**Which of the films that contain tungsten meets the surface energy requirement**

The task is to find which of 12 films that contain tungsten has a surface energy of 1.40 J/m², within 0.08 J/m². We calculate the surface energy one candidate at a time with r2SCAN in the unnamed code. We already know the mean nearest-neighbour distance of each candidate from earlier calculations, listed here.

```
candidate      crystal structure    film  mean nearest-neighbour distance (Å)
NbW2CN2(100)                  C2   9.1 Å                                2.110
TiIr2WO8(001)               Immm   9.8 Å                                1.937
VWN2(100)                   Imm2   9.8 Å                                2.060
WN(10-10)               wurtzite   7.5 Å                                1.969
WMoN2(10-10)               P-3m1   7.3 Å                                2.094
HfWN2(11-20)               P-6m2   8.8 Å                                2.118
ThWB4(010)                  Cmmm   9.6 Å                                2.043
NbW8(100)                 I4/mmm   4.8 Å                                2.625
NbWCN(11-20)                P3m1   7.3 Å                                2.109
Ta3WMo2(101)              P4/mmm   9.1 Å                                2.690
TaWSi4(010)                 Cmmm  11.9 Å                                2.556
In2WO6(001)             P4_2/mnm   4.8 Å                                1.960
```

Earlier results for films that contain tungsten show that a larger mean nearest-neighbour distance mostly goes with a higher surface energy. This guides the choice of the next candidate. First, WMoN2(10-10) yields 2.17 J/m². Too high. The next choice is TiIr2WO8(001), with a smaller mean nearest-neighbour distance of 1.937 Å, and it returns 1.02 J/m². A linear estimate places the target at about 1.989 Å in mean nearest-neighbour distance, so we run WN(10-10), whose mean nearest-neighbour distance of 1.969 Å is nearest. The result is 1.42 J/m². This crystal satisfies the target of 1.40 J/m² within the tolerance, and the search closes after three runs.